# Finding the thickness of a film with (11-20) faces for a target density of states near the Fermi level in VN (WC type)

At which thickness of a film with (11-20) faces does the density of states near the Fermi level of VN (WC type) reach 0.633 states/eV per atom, within 0.020 states/eV per atom? We answer this with PBEsol calculations in VASP. Only the settings 4.1, 5.4, 6.8 and 8.1 Å are available for runs.

Starting at 4.1 Å, the result is 1.013 states/eV per atom. 5.4 Å is tried next and gives 0.763 states/eV per atom. It was the only direction left, because the first run used an extreme setting and its value was too high. The change was in the right direction but too small. A run at 6.8 Å yields 0.667 states/eV per atom. Still short of the target, so we continue in the same direction to 8.1 Å and get 0.621 states/eV per atom. This matches the target of 0.633 states/eV per atom within tolerance. The search stops after four runs.